I want to find which of the 13 crystals that contain nitrogen reaches a density of 5.76 g/cm³, within 0.10 g/cm³. To answer this I calculate one candidate at a time with PET-OMat-S+D3(BJ) in UPET 0.3.1.

The mean atomic mass of each candidate is known in advance, as listed here.

| candidate | mean atomic mass (u) |
|---|---|
| Ga2InN3 (P-3m1) | 49.38 |
| Sc5InN6 (P4/mmm) | 35.30 |
| YSc2AlN4 (P4/mmm) | 32.73 |
| Ge5SnN8 (Pm) | 42.42 |
| Li3InN2 (I4_1/amd) | 27.28 |
| Ga3InN4 (P3m1) | 47.50 |
| HfSiGeN4 (Cm) | 47.89 |
| Hg2BrN (R3m) | 123.77 |
| Al2InN3 (P-3m1) | 35.13 |
| ScAl2InN4 (P3m1) | 33.72 |
| AlGa9In2N12 (P31m) | 43.84 |
| Al2GaP2N (P3m1) | 33.27 |
| SiPbN2 (P3m1) | 65.82 |

I picked the candidate using earlier results for crystals that contain nitrogen, where the density is mostly higher when the mean atomic mass is higher.

First run: Hg2BrN, giving 8.51 g/cm³. The value lies above the target, which points to a lower mean atomic mass. The next candidate is SiPbN2, with 65.82 u, and it yields 7.33 g/cm³. That is too high, so the next candidate should have a lower mean atomic mass. I chose Ge5SnN8, whose mean atomic mass is 42.42 u. It gives 5.37 g/cm³. From the last two runs, a straight line reaches the target at a mean atomic mass of about 47.08 u. I took Ga3InN4 (47.50 u), the nearest one left, and got 6.29 g/cm³. Since the result is above the target, I picked a crystal with a lower mean atomic mass: AlGa9In2N12, at 43.84 u. It gives 6.03 g/cm³. After five runs, I have no candidate to propose. The results and the rule I followed point to a mean atomic mass between 42.42 u and 43.84 u for the wanted crystal, yet every untried candidate lies outside that range. Of the crystals computed, AlGa9In2N12 came closest, with 6.03 g/cm³.